We seek, among 13 crystals of three elements, one with a band gap of 4.9 eV (tolerance 0.2 eV). Candidates are calculated one by one with LDA in PySCF. Structural relaxation had been carried out beforehand with PBE. The candidates are listed below with their mean atomic mass, which is known beforehand.

```json
[
  {"candidate": "Nb2AsP (Imm2)", "mean atomic mass (u)": 72.93},
  {"candidate": "Cd3AsP (Cmme)", "mean atomic mass (u)": 88.63},
  {"candidate": "Li8ZrO6 (R-3)", "mean atomic mass (u)": 16.18},
  {"candidate": "Pb2TeS (R-3m)", "mean atomic mass (u)": 143.51},
  {"candidate": "CdZnS2 (P-4m2)", "mean atomic mass (u)": 60.48},
  {"candidate": "Co2CuS4 (spinel)", "mean atomic mass (u)": 44.24},
  {"candidate": "AlGa5P6 (P3m1)", "mean atomic mass (u)": 46.79},
  {"candidate": "SiSn2C (P3m1)", "mean atomic mass (u)": 69.38},
  {"candidate": "RbBrO3 (R3m)", "mean atomic mass (u)": 42.67},
  {"candidate": "ZnCdO2 (P-4m2)", "mean atomic mass (u)": 52.45},
  {"candidate": "CaHfO3 (cubic perovskite)", "mean atomic mass (u)": 53.31},
  {"candidate": "GaAlN2 (P3m1)", "mean atomic mass (u)": 31.18},
  {"candidate": "Al2SbP (P-4m2)", "mean atomic mass (u)": 51.67}
]
```

We are guided by earlier results for crystals of three elements: where the mean atomic mass is higher, the band gap is mostly smaller.

Starting with Co2CuS4, the calculated band gap is 0.0 eV.

Too low, so Li8ZrO6 is tried next, with its lower mean atomic mass of 16.18 u. Result: 4.9 eV.

This is the crystal we were looking for, so the search ends here.